Searching among crystals that contain germanium for a chosen minimum direct gap

The task is to find, among 12 crystals that contain germanium, one with a minimum direct gap of 1.077 eV, give or take 0.100 eV. Candidates are calculated one by one with HSE06@PBE in GPAW. Each structure had first been relaxed with r2SCAN+rVV10, a separate method from that used for the calculations themselves. What we do know beforehand is the mean atomic mass of every candidate, as follows.

| candidate | mean atomic mass (u) |
|---|---|
| Ge3PbTe4 (Pm) | 116.9 |
| Ge3SnTeSe3 (Pm) | 87.6 |
| GeSnSeS (Pm) | 75.6 |
| Sr2GeSnF8 (P4mm) | 43.2 |
| GeSnSeS (P2_1/m) | 75.6 |
| Ge4TeSe3 (Pm) | 81.9 |
| Ge3PbSe4 (Pm) | 92.6 |
| Ge2SeS (Pm) | 64.1 |
| GeSnO2 (P4/nmm) | 55.8 |
| Ge3PbS4 (Pm) | 69.2 |
| GeF2 (P2_12_12_1) | 36.9 |
| GeSnSb4Te8 (C2/m) | 121.4 |

Earlier results for crystals that contain germanium show that those with a higher mean atomic mass mostly have a smaller minimum direct gap, which helps to guide the choice.

First up is GeSnSeS (P2_1/m): its minimum direct gap comes out at 1.536 eV. To bring the value down, the next choice has a higher mean atomic mass: Ge4TeSe3, at 81.9 u, giving 1.204 eV. From the last two results, the linear estimate is a mean atomic mass of about 84.3 u. Ge3SnTeSe3 comes nearest among those not yet tried, with 87.6 u, and gives 1.038 eV. This crystal is the one the search set out to find.